### Band gap screening across crystals that contain scandium

The aim is to find, among 12 crystals that contain scandium, one with a band gap of 3.129 eV (tolerance 0.200 eV). Each candidate is calculated in turn with r2SCAN in the unnamed code. Known volumes per atom from earlier calculations, per candidate:

```
candidate	structure	volume per atom (Å³)
YSc3O6	Pmn2_1	11.059
Sc2N	I4_1/amd	15.970
YSc2Ga2N5	Imm2	11.411
ScAlGa4N6	Cm	11.689
YScN2	C2	13.053
ScGa4In3O12	C2/m	11.388
ScAuSi	P-6m2	17.674
Lu5Sc3Te	P-62m	27.002
ScNbO4	P2/c	11.637
Li2ScAlO4	P-3m1	11.113
KScZr2O6	Pmm2	14.161
LuScO3	I4/mcm	12.082
```

The choice is guided by earlier results for crystals that contain scandium, where a larger volume per atom mostly came with a smaller band gap.

The calculated band gap of Lu5Sc3Te, the first candidate, is 0.000 eV. Below target, so the next candidate has a smaller volume per atom: ScAuSi at 17.674 Å³. It gives 0.000 eV. The result is too low. YSc3O6, whose volume per atom is 11.059 Å³ and so smaller, gives 3.082 eV. This crystal meets the target within the tolerance. Total: three runs.